### Dependence of the density of ZrHfCu2 (Pmma) on pressure

Target: density of ZrHfCu2 (Pmma) equal to 10.04 g/cm³ ± 0.05 g/cm³, varying the pressure. Method: PBE, run in VASP. The set of permitted settings is restricted to 0, 4, 8 and 16 GPa.

At 16 GPa the calculation yields 10.54 g/cm³. The current result is too high, and pressure raises the density. The search therefore moves to 4 GPa. Result: 9.77 g/cm³. A straight line through the two most recent runs puts the target at roughly 8.2 GPa. The next run uses 8 GPa, the closest possible setting, and yields 10.04 g/cm³. The deviation from 10.04 g/cm³ is within the tolerance. The search is complete after three runs.